The task is to find, among 14 crystals that contain niobium, a crystal with a density of states near the Fermi level of 0.35 states/eV per atom give or take 0.02 states/eV per atom. We work through the candidates one by one, using RPBE in SIESTA 5.4.2. The atomic positions and cell shapes were relaxed in advance, using r2SCAN. For every candidate, the mean atomic mass is known in advance and listed below.

```
candidate	mean atomic mass (u)
TaNb2N3 (I4/mmm)	68.13
NbAs (P6_3/mmc)	83.91
Zr3NbN4 (P-6m2)	52.83
TaNb2C3 (I4/mmm)	67.13
Nb2CuIr (Pmm2)	110.39
TaNbN2 (C2/m)	75.47
NbMo3N4 (P-6m2)	54.60
TaNbCN (P3m1)	74.97
NbC (P6_3/mmc)	52.46
Nb2SiC (Pmc2_1)	56.48
NbN (P6_3/mmc)	53.46
NbP (P6_3/mmc)	61.94
TaNb2P3 (I4/mmm)	76.61
Nb3Ge (Pm-3n)	87.84
```

We can use what earlier results tell us about crystals that contain niobium. In these, the ones with a higher mean atomic mass mostly also have a higher density of states near the Fermi level, and this steers the search.

1. The search opens with NbP, whose calculated density of states near the Fermi level is 0.72 states/eV per atom.
2. We are too high, which points to a crystal with a lower mean atomic mass. With 52.46 u, NbC fits, and it gives 0.22 states/eV per atom.
3. Drawing a straight line through the last two results, we expect the target near a mean atomic mass of 54.92 u. The closest remaining candidate is NbMo3N4, at 54.60 u, which gives 0.35 states/eV per atom.

So this crystal is the one we were searching for, and we can stop here.